# Choosing the biaxial strain in the (001) plane for LiAl (Fd-3m) to reach a set strain normal to the plane

We want to find the biaxial strain in the (001) plane at which LiAl (Fd-3m) has a strain normal to the plane of 0.846 %, allowing a tolerance of 0.100 %. The calculations use revPBE in SIESTA 5.4.2. Only the settings -1.5, -0.75, +0.75 and +1.5 % were available for the runs.

A first calculation at -1.5 % gives a value of 1.492 %.

With the value too high, the choice of the next setting follows from the fact that a crystal that is stretched in a plane usually gets thinner across it. Accordingly, +0.75 % is tried next, and it yields -0.768 %.

From a straight line through the latest two values, the target falls at roughly -0.86 %. Running the nearest setting, -0.75 %, gives 0.791 %.

The result is close enough to the target of 0.846 %, and the search stops after three runs.